Finding the strain along [100] under uniaxial stress that sets the minimum direct gap of MoO3 (Cmcm)

Question: at which strain along [100] under uniaxial stress does the minimum direct gap of MoO3 (Cmcm) reach 1.463 eV, within 0.008 eV? We answer this with G0W0@r2SCAN calculations in VASP. The crystal structures were relaxed beforehand with r2SCAN+rVV10. Runs can be done at -2, -1, 0, +1 and +2 % and nowhere else. Any answer has to come from one of these settings.

At 0 %, the first calculation gives 1.564 eV. The value is above the target. To find the direction, a second run is made at +1 %. The result is 1.508 eV. A linear estimate from the last two points puts the target near +1.8 %. We run +2 %, the closest setting. It gives 1.462 eV. That is within the tolerance of the target. The search ends here.